## Screening crystals of space group Pmm2 for a target minimum direct gap

Which of 15 crystals of space group Pmm2 has a minimum direct gap of 0.891 eV, within 0.100 eV? I calculate the minimum direct gap candidate by candidate with PBEsol in Quantum ESPRESSO.

From earlier calculations I already have the mean nearest-neighbour distance for every candidate:

| candidate | mean nearest-neighbour distance (Å) |
|---|---|
| LiZr2BiSe6 | 2.5833 |
| BaZr2SnO6 | 2.1520 |
| NaZn2TlF6 | 2.1446 |
| AlInAsP | 2.4498 |
| TaNb3N4 | 2.2062 |
| YSc2AlN4 | 2.1956 |
| SrCaZrTiO6 | 2.0273 |
| AlIn3As2P2 | 2.4903 |
| MgZnHg2Te4 | 2.7162 |
| BaTiTe2H2 | 2.3255 |
| Ca2NbBiO6 | 2.0415 |
| BeCdTeSe | 2.4245 |
| HfTiPb2O6 | 2.0390 |
| Al2In2AsP3 | 2.4296 |
| Al3InAsP3 | 2.4069 |

I guide the choice by a trend seen in earlier results for crystals of space group Pmm2: those with a larger mean nearest-neighbour distance mostly have a smaller minimum direct gap.

The first candidate is AlIn3As2P2, which gives 0.525 eV.

The value is below the target. I move to BeCdTeSe, whose mean nearest-neighbour distance is smaller (2.4245 Å), and obtain 0.958 eV.

With this crystal the target is met, and I end the search after two runs.